### A target minimum direct gap among crystals that contain zinc

Here's a search through 15 crystals that contain zinc for a minimum direct gap of 3.9 eV (tolerance 0.1 eV). Each minimum direct gap is an LDA calculation in CP2K, done one candidate at a time. The crystal structures were relaxed beforehand with a different method, PBEsol.

Here are the candidates with their known mean atomic mass:

```
candidate   structure  mean atomic mass (u)
Mg4ZnO5          C2/m                    24
ZnGeN2         P2_1/c                    42
MgZn3Cd2O6         Cm                    45
ZnSiN2         Pna2_1                    30
MgZnGeSnO6         R3                    38
MgZnCdS3         P3m1                    50
Zn3SnO4            Cm                    47
Zn2GaAgO4        P2/m                    47
Mg2Zn3O5          R3m                    32
Zn2SiO4        spinel                    32
Zn5Te3S2          R3m                    77
ZnAl2O4        spinel                    26
Mg2ZnHgS4          Cm                    55
ZnIn2O4          Pnma                    51
ZnSiN2           R-3m                    30
```

What helps here is that, in earlier results for crystals that contain zinc, a higher mean atomic mass has mostly come with a smaller minimum direct gap. So the mean atomic mass can guide which one to check.

The first candidate is Mg2Zn3O5, and its minimum direct gap comes out at 1.2 eV.

Too low. Moving to a lower mean atomic mass, the next candidate is ZnAl2O4 (26 u), which gives 4.0 eV.

It's within the tolerance, so this is the one. Total: two runs.